Calculations with PBE+D3 in SIESTA are used to find a suitable biaxial strain in the (001) plane for BaS (rock salt). The target is a volume per atom of 33.4 Å³. The tolerance is 0.1 Å³. Calculations are restricted to the settings -1, -0.5, 0, +0.5 and +1 %.

The search starts at −1 %. The result is 32.3 Å³. The current value is too low. It is known that stretching a crystal usually gives it more volume. The search therefore moves to 0 %, which gives 32.8 Å³. A linear estimate from the last two runs puts the target near +1.20 %. The closest setting that can be used is +1 %. It gives 33.4 Å³. The target of 33.4 Å³ is reached within the tolerance. The search stops after three runs.

The runs described above are listed below in chronological order.

```
strain (%)  volume per atom (Å³)
−1                          32.3
0                           32.8
1                           33.4
```